**Finding the biaxial strain in the (11-20) plane that gives GaInO3 (R3c) the wanted mean nearest-neighbour distance**

Goal: find the biaxial strain in the (11-20) plane at which the mean nearest-neighbour distance of GaInO3 (R3c) is 1.974 Å, give or take 0.001 Å. The calculations are done with PBEsol in VASP 6.6.1. Only a fixed set of settings is available for runs, namely -1.6, -0.8, 0, +0.8 and +1.6 %.

Starting at 0 %, we get 1.980 Å.

The value so far is too high. Since stretching a crystal usually moves its atoms apart, the next setting to try is -0.8 %, and it gives 1.974 Å. With that, the result is inside the tolerance and no further runs are needed.